# Finding the pressure at which Zr2Ni (I4/mcm) reaches the wanted mean nearest-neighbour distance

My goal was a mean nearest-neighbour distance of 2.6622 Å for Zr2Ni (I4/mcm), within 0.0020 Å, by adjusting the pressure. I did the calculations in UPET at the PET-OMAD-S level. Runs are possible only at 0, 1.5, 3 and 6 GPa.

At 0 GPa, the first result was 2.6746 Å. The last result was too high, and since pressure usually brings the atoms closer together, 1.5 GPa was the sensible next setting. That run gave 2.6630 Å. This is close enough to 2.6622 Å, and the search ended with that run.